This search looks for the share of Ni replaced by Pd that gives CoNi3Si2Ge2 (Pm) a lattice parameter a of 5.44 Å ± 0.02 Å. The runs are made with PBE in VASP. The available settings are limited to 0, 33.3, 66.7 and 100 %.

The search starts at 100 %. The result is 5.62 Å. At the extreme setting of the first run, the value is too high. This leaves settings on one side only. The search moves to 66.7 %. It gives 5.52 Å. Joined by a straight line, the last two runs reach the target at about 40 %. So the next run is at 33.3 %, the nearest setting available. It gives 5.45 Å. This meets the target of 5.44 Å. The search took three runs.